### Candidates for a given maximum atomic spin moment among crystals that contain chromium

It is to be found which of 10 crystals that contain chromium reaches a maximum atomic spin moment of 3.87 μB to within 0.10 μB. For this, LDA calculations in CP2K 2026.2 are run on one candidate at a time. The crystal structures had been relaxed with PBEsol before these calculations were made. The density of states near the Fermi level of each candidate, as known from earlier calculations, is listed in the following table.

```
candidate,structure,DOS within 0.2 eV of the Fermi level (states/eV per atom)
LaCrAsO,P4/nmm,0.34
Ti2CrN3,Immm,0.37
CrAs,Pnma,0.61
CrGaCo2,Heusler,1.08
Cr2Te3,R-3,0.33
CrSn2,P6_422,0.71
VCrS4,Cmmm,1.14
CrGe2S3,Immm,0.26
ZnCr4SnC2,P-6m2,0.88
Cr2CdSiO6,P-3m1,0.42
```

Earlier results for crystals that contain chromium show that those with a higher density of states near the Fermi level mostly have a smaller maximum atomic spin moment. This trend is used to guide the choice of candidates.

A first calculation was made for LaCrAsO, giving 2.46 μB.

To bring the result up, a candidate with a lower density of states near the Fermi level is needed. The next calculation is for CrGe2S3, with a density of states near the Fermi level of 0.26 states/eV per atom, and gives 3.93 μB.

Since this crystal meets the target, it is taken as the result of the search, which required two runs.